Finding the pressure that gives NbBiO4 (Cmmm) the wanted lattice parameter a

This memo describes a search for the pressure at which NbBiO4 (Cmmm) has a lattice parameter a of 7.182 Å, within 0.008 Å. Each run is a calculation with MACE-MPA-0+D3(BJ) in MACE 0.3.16. The available settings are limited to 0, 4, 8, 12 and 16 GPa, and no runs are possible between or beyond them.

At 4 GPa, the first calculation gives 7.135 Å. So far the result is too low. It is known that pressure usually shortens the lattice parameters, and this points to 0 GPa as the next setting. That run gives 7.180 Å. The value falls within the tolerance of the target, which completes the search in two runs.